Finding the biaxial strain in the (001) plane that gives TaN (I4_1md) the wanted strain normal to the plane

At what biaxial strain in the (001) plane does the strain normal to the plane of TaN (I4_1md) come to −1.63 % (within 0.20 %)? To find out, we ran SevenNet-0+D3(BJ) calculations in SevenNet. Runs can only be done at the following settings: -2, -1, +1 and +2 %.

We start at −1 % and get 0.94 %. So far the result is too high. The physics helps here: a crystal that is stretched in a plane usually gets thinner across it. Following that, we go to +2 %, which gives −1.62 %. With that, the result is inside the tolerance and no further runs are needed.